### Screening films that contain magnesium for a target surface energy

This entry searches 11 films that contain magnesium for one with a surface energy of 0.86 J/m², within 0.04 J/m². Each candidate is calculated in turn with r2SCAN in the unnamed plane-wave code.

Earlier calculations already give the mean nearest-neighbour distance for every candidate, as listed here.

```json
[
  {"candidate": "MgZnSeS(11-20)", "crystal structure": "P3m1", "film": "12.1 Å", "mean nearest-neighbour distance (Å)": 2.38},
  {"candidate": "Mg2SnO4(100)", "crystal structure": "Pbam", "film": "5.2 Å", "mean nearest-neighbour distance (Å)": 1.95},
  {"candidate": "Mg4Zn3O7(100)", "crystal structure": "C2/m", "film": "9.5 Å", "mean nearest-neighbour distance (Å)": 2.03},
  {"candidate": "MgZn3O4(11-20)", "crystal structure": "R3m", "film": "8.1 Å", "mean nearest-neighbour distance (Å)": 1.91},
  {"candidate": "MgHfIn2O6(11-20)", "crystal structure": "P-3m1", "film": "3.5 Å", "mean nearest-neighbour distance (Å)": 2.03},
  {"candidate": "MgZn3Cd2O6(10-10)", "crystal structure": "P31m", "film": "5.1 Å", "mean nearest-neighbour distance (Å)": 1.94},
  {"candidate": "MgTiTlAg(110)", "crystal structure": "F-43m", "film": "7.2 Å", "mean nearest-neighbour distance (Å)": 2.83},
  {"candidate": "MgIn3(100)", "crystal structure": "I4/mmm", "film": "4.6 Å", "mean nearest-neighbour distance (Å)": 3.15},
  {"candidate": "Mg2ZnAg(110)", "crystal structure": "Heusler", "film": "11.7 Å", "mean nearest-neighbour distance (Å)": 2.82},
  {"candidate": "MgHgS2(110)", "crystal structure": "P4/mmm", "film": "13.6 Å", "mean nearest-neighbour distance (Å)": 2.64},
  {"candidate": "MgNi2Sn(110)", "crystal structure": "Heusler", "film": "6.5 Å", "mean nearest-neighbour distance (Å)": 2.56}
]
```

Among films that contain magnesium, a larger mean nearest-neighbour distance has mostly gone with a lower surface energy in earlier results. That is a useful guide for picking the next candidate. A first calculation for Mg2SnO4(100) yields a surface energy of 1.70 J/m². Since the result is above the target, a crystal with a larger mean nearest-neighbour distance comes next. Mg2ZnAg(110), at 2.82 Å, gives 0.85 J/m². This crystal is within the tolerance, and the search is complete.